Target: a transverse strain of -0.62 % for BaNi2As2 (I4/mmm), tolerance 0.07 %. Variable: strain along [001] under uniaxial stress. Calculations: MACE-MPA-0 in MACE 0.3.16. Only the settings -2, -1, +1 and +2 % can be run.

A first calculation at -1 % returns 0.34 %.

Status: too high. Because a crystal that is stretched in one direction usually shrinks across it, the search moves to +2 %, which yields -0.64 %. The target of -0.62 % is met at +2 %, with -0.64 %.